## Selecting from crystals that contain indium on the basis of minimum direct gap

Which of 14 crystals that contain indium has a minimum direct gap of 2.934 eV, within 0.100 eV? To answer this, the minimum direct gap is calculated candidate by candidate at the HSE06 level using the unnamed code. The calculations employ structures relaxed in advance with r2SCAN.

The mean atomic mass, already known for every candidate, is listed below.

| candidate | structure | mean atomic mass (u) |
|---|---|---|
| AlGa2InSb4 | R3m | 96 |
| AlIn4As2P3 | R3m | 73 |
| GaInO3 | P6_3/mmc | 47 |
| In6As5P | P3m1 | 91 |
| Ga5InN6 | P3m1 | 46 |
| Al3GaInSb5 | R3m | 87 |
| In2CuPSe2 | I-4m2 | 80 |
| Al3In2As2P3 | R3m | 55 |
| Be2InCuS4 | I-42m | 41 |
| Ga2In3As5 | R3m | 86 |
| Ba3In2O6 | I4/mmm | 67 |
| Y2InCu3O6 | C2/m | 48 |
| AlIn2AsP2 | P3m1 | 66 |
| In4CdSb4S | R3m | 109 |

In the case of crystals that contain indium, earlier work shows that a higher mean atomic mass is largely associated with a smaller minimum direct gap, and the search is steered accordingly.

For the first candidate, In4CdSb4S, the calculated minimum direct gap is 0.261 eV. With the value too low, a lower mean atomic mass is sought, and AlIn2AsP2 (66 u) is selected. It returns 1.800 eV. The result is below the target, so Ga5InN6, with a lower mean atomic mass of 46 u, is calculated next and gives 1.990 eV. As this falls short of the target, a crystal with a lower mean atomic mass is chosen next: Be2InCuS4, with 41 u, which gives 2.877 eV. This crystal thus satisfies the target, and the search ends after four runs in total.